### Searching sheets that contain sulfur for a target minimum direct gap

We look for a crystal among 12 sheets that contain sulfur with a minimum direct gap of 1.51 eV. A result within 0.04 eV counts. Each candidate is calculated on its own with rev-vdW-DF2 in VASP.

The following table gives the mean nearest-neighbour distance of every candidate, taken from earlier calculations.

| candidate | form | mean nearest-neighbour distance (Å) |
|---|---|---|
| Bi2S2O | single layer | 2.5102 |
| W2MoSe2S4 | single layer | 2.4373 |
| Ge6Sn2Se5S3 | 2 layers | 2.5419 |
| ZrSeS | 3 layers | 2.6080 |
| BiSbS2I2 | 2 layers | 2.7764 |
| Ga4TeSeS2 | single layer | 2.4458 |
| Bi2Sb2Te5S | single layer | 2.9890 |
| Ge2Sb2S5 | 2 layers | 2.6892 |
| WMoS4 | 2 layers | 2.4101 |
| W2TeSe2S | 2 layers | 2.5130 |
| CdSnP2S6 | single layer | 2.1991 |
| ZrS3 | 2 layers | 2.3485 |

I used a trend from earlier results for sheets that contain sulfur. In these, a larger mean nearest-neighbour distance mostly comes with a smaller minimum direct gap.

First we calculate Bi2Sb2Te5S. It gives 1.00 eV. The value is too low, so the next crystal needs a smaller mean nearest-neighbour distance. We try BiSbS2I2 (2.7764 Å) and get 1.51 eV. This result is within the tolerance, so the search is over. This is the crystal we wanted.